Problem: at which pressure does the volume per atom of Nb2Ru9Mo (P4/mmm) reach 14.296 Å³, within 0.010 Å³? Calculations with r2SCAN in VASP answer this. Only the following settings are available for calculation: 0, 2, 4 and 6 GPa.

A first calculation at 0 GPa returns 14.386 Å³.

The current result is too high. It is known that pressure lowers the volume per atom. The search therefore moves to 2 GPa, which yields 14.290 Å³. The tolerance is met, so no further run is needed.